Determination of the pressure yielding a specified lattice parameter c for InCuAg2 (P3m1)

For InCuAg2 (P3m1), the pressure that brings the lattice parameter c to 27.322 Å within 0.030 Å was sought through calculations with r2SCAN in VASP 6.6.1. Results can be obtained at 0, 2, 4 and 6 GPa, and at no other settings.

The search was begun at 0 GPa, where 27.703 Å was obtained. Because pressure usually shortens the lattice parameters, a value that is too high indicates on which side the next setting should lie. Accordingly, 2 GPa was tried, with a result of 27.488 Å.

A linear estimate from the last two runs places the target near 3.5 GPa. The run was made at 4 GPa, the closest setting available, and gave 27.307 Å. The target of 27.322 Å was thus met within the tolerance, and no further runs were made.